Question: at which strain along [100] under uniaxial stress does the mean nearest-neighbour distance of TiNbO4 (Imm2) reach 1.893 Å, within 0.001 Å? We answer this with r2SCAN calculations in VASP. Runs are only possible at -0.8, 0, +0.8 and +1.6 %.

We start at 0 %. The result is 1.896 Å. The value is above the target. To find the direction, a second run is made at +1.6 %. The result is 1.890 Å.

The last two runs suggest, by a straight line, a setting of about +0.80 %. The closest we can use is +0.8 %. It gives 1.893 Å. That is close enough to 1.893 Å. We stop after three runs.